## Finding the biaxial strain in the (010) plane at which Fe2NiPt (Pmm2) reaches a set density

The task is to find the biaxial strain in the (010) plane at which Fe2NiPt (Pmm2) has a density of 12.536 g/cm³, within 0.010 g/cm³. The runs use PBEsol in VASP 6.6.1. At settings other than -1.5, -1, -0.5 and 0 %, no runs are possible.

To begin, 0 % is tried, giving 12.460 g/cm³. Here the value is too low. It is known that stretching a crystal usually lowers its density, so −1 % is chosen next. The run gives 12.625 g/cm³. From the last two runs, a linear estimate gives about −0.46 %. Of the settings available, −0.5 % is nearest: 12.542 g/cm³. That result is close enough to the target of 12.536 g/cm³, and the search stops after three runs.